At which biaxial strain in the (10-10) plane does the density of states near the Fermi level of ZrMoN2 (P-6m2) reach 0.46 states/eV per atom, within 0.01 states/eV per atom? We answer this with PBEsol calculations in VASP. The calculations can be set up for the following settings and no others: -2, -1, 0, +1 and +2 %.

Starting at 0 % gives 0.53 states/eV per atom. Too high, but a single point does not tell the direction. The second run, at -1 %, gives 0.55 states/eV per atom.

The wrong direction was taken. On the other side, at +1 %, the result is 0.50 states/eV per atom. The linear estimate from the last two runs is about +2.6 %. We use the closest setting, +2 %, and get 0.46 states/eV per atom. The result lies within the tolerance, and the target of 0.46 states/eV per atom is met after four runs.

The table gives each of these runs in the order in which they were carried out.

| strain (%) | DOS within 0.2 eV of the Fermi level (states/eV per atom) |
|---|---|
| 0 | 0.53 |
| -1 | 0.55 |
| 1 | 0.50 |
| 2 | 0.46 |